Here the task is to find, among 10 crystals of two elements, a crystal whose basal-plane product of resistivity and mean free path is 4.715 ×10⁻¹⁶ Ω m², with a tolerance of 0.300 ×10⁻¹⁶ Ω m². Each candidate is calculated separately with PBEsol, running VASP.

Earlier calculations give me the volume per atom for each candidate, as follows.

```
candidate         volume per atom (Å³)
Ru2Ge3 (I4/mmm)                  14.31
PtRu2 (P-3m1)                    13.91
PtIr (WC type)                   14.62
MgAu (CsCl type)                 17.27
RuSe2 (rutile)                   19.81
TiNi (P4/nmm)                    13.13
Al3Ag (P-3m1)                    16.27
TlBi2 (P6/mmm)                   30.60
NbV (P4/nmm)                     15.23
Co3Ag (P-6m2)                    12.05
```

Within crystals of two elements, earlier results point to a trend: the volume per atom and the basal-plane product of resistivity and mean free path mostly increase together. I choose the next candidate with this in mind.

The first candidate is MgAu. It gives 8.629 ×10⁻¹⁶ Ω m². Since the value lies above the target, I choose a crystal with a smaller volume per atom. This is PtRu2 (13.91 Å³), which gives 4.791 ×10⁻¹⁶ Ω m². This is close enough to the target of 4.715 ×10⁻¹⁶ Ω m², so I stop here with this crystal after two runs.